### Selecting from crystals that contain sulfur by mean nearest-neighbour distance

Among 10 crystals that contain sulfur, which one has a mean nearest-neighbour distance of 2.2899 Å, within 0.0200 Å? To answer this, we calculate the mean nearest-neighbour distance with PBE+D3(BJ) in CP2K, one candidate after another.

For every candidate, the mean atomic mass is already known. The table lists it.

```
candidate	mean atomic mass (u)
Bi2Te2S (R-3m)	141
Zn2SeS (P3m1)	60
Cd3Se2S (Imm2)	88
Mg4SO3 (Pm-3m)	22
CuInS2 (I-42d)	61
Sn2SeS3 (Cm)	69
BaAg2S2 (P-3m1)	83
Ca6SeSO4 (P-3m1)	35
Sb2As2Te3S3 (C2/m)	87
BiS3 (R3m)	76
```

The choice is guided by a trend. For crystals that contain sulfur, those with a higher mean atomic mass mostly show a larger mean nearest-neighbour distance. We begin with BaAg2S2. The result is 2.7479 Å. The value is too high. A lower mean atomic mass is called for, so Mg4SO3 comes next (22 u). The result is 2.2767 Å. With this result the target is met. The search ends here.